### Screening sheets that contain selenium for a target electron affinity

Out of 12 sheets that contain selenium, one is sought whose electron affinity equals 5.63 eV within 0.06 eV. The electron affinity is computed candidate by candidate with PBE in GPAW 26.7.0. The atomic positions and cell shapes had been optimised with PBE+D3(BJ) in advance.

The starting point is the band gap of each candidate, taken from earlier calculations. The table lists them.

```json
[
  {"candidate": "ZrSe2", "form": "2 layers", "band gap (eV)": 0.344},
  {"candidate": "ZrHf3Se8", "form": "2 layers", "band gap (eV)": 0.347},
  {"candidate": "PtSe2", "form": "2 layers", "band gap (eV)": 0.208},
  {"candidate": "PtSnSe4", "form": "single layer", "band gap (eV)": 0.887},
  {"candidate": "ZrSeS", "form": "single layer", "band gap (eV)": 0.502},
  {"candidate": "MoSe2", "form": "parallel, Se over Se", "band gap (eV)": 1.384},
  {"candidate": "Hf3TiSe7S", "form": "single layer", "band gap (eV)": 0.377},
  {"candidate": "Hf3Se2S4", "form": "2 layers", "band gap (eV)": 0.673},
  {"candidate": "WMoSe4", "form": "2 layers", "band gap (eV)": 1.148},
  {"candidate": "Bi2Te2Se", "form": "2 layers", "band gap (eV)": 0.481},
  {"candidate": "Sb2Se3", "form": "2 layers", "band gap (eV)": 0.786},
  {"candidate": "GeSn2Se6", "form": "2 layers", "band gap (eV)": 0.356}
]
```

Among sheets that contain selenium, a larger band gap mostly goes with a smaller value of the electron affinity, according to earlier results. The search uses this relation.

The first candidate is Bi2Te2Se. Its electron affinity comes out as 4.57 eV. Since the result is too low, a candidate with a smaller band gap is chosen. ZrSe2 has a band gap of 0.344 eV and gives 5.64 eV. This is the crystal that was looked for. No further candidate needs to be examined.